We want the biaxial strain in the (0001) plane that brings the volume per atom of Al2PN (R3m) to 15.02 Å³, give or take 0.06 Å³. Calculations with TPSS, run in VASP, are used to find it. The set-up allows -2.4, -1.2, 0, +1.2 and +2.4 % only, so any answer has to come from one of these.

First run at 0 %: 15.14 Å³. Current result too high. Physically, stretching a crystal usually gives it more volume. That points towards -2.4 %, which returns 14.60 Å³. Between -2.4 % and 0 % the value passes the target, so -1.2 % is tried next. Result: 14.86 Å³. Search ends without a match. The target of 15.02 Å³ falls between the results for -1.2 % and 0 %, adjacent settings, and both miss by more than the tolerance. Best available: 0 %, giving 15.14 Å³. Linear interpolation puts the target at roughly -0.5 %.